The question is at which biaxial strain in the (0001) plane the mean nearest-neighbour distance of AlGaIn2O6 (P-6m2) reaches 1.9898 Å, within 0.0002 Å. I answered it with MACE-MPA-0 calculations in MACE. At the moment the only settings I can compute are 0, +1.2, +2.4 and +3.6 %.

Starting at 0 %, I got 1.9824 Å.

Right now the value is too low. Since stretching a crystal usually moves its atoms apart, I moved to +1.2 %. The value there is 1.9862 Å.

A linear estimate through the last two runs points to about +2.3 %. +2.4 % is the nearest setting available, and it gives 1.9898 Å.

That is within the tolerance, so the search stops here.